Goal: a density of 8.579 g/cm³ ± 0.400 g/cm³ among 9 crystals with the cubic Laves structure. Candidates are calculated one by one (PBEsol, VASP). Candidates with their known mean atomic mass:

| candidate | mean atomic mass (u) |
|---|---|
| ZrMn2 | 67 |
| LuAl2 | 76 |
| SrRh2 | 98 |
| ScSn2 | 94 |
| ZrTa2 | 151 |
| TiTa2 | 137 |
| SrAl2 | 47 |
| ScAl2 | 33 |
| YFe2 | 67 |

The choice is guided by earlier results for crystals with the cubic Laves structure: a higher mean atomic mass mostly means a higher density.

ScSn2 comes first and yields 6.204 g/cm³. Too low, hence TiTa2, with mean atomic mass 137 u, which is higher. It gives 12.294 g/cm³. The last two results, joined by a straight line, point to a mean atomic mass near 111 u. SrRh2, at 98 u, comes nearest and gives 8.787 g/cm³. The result meets 8.579 g/cm³ within the tolerance, and this crystal is the one looked for.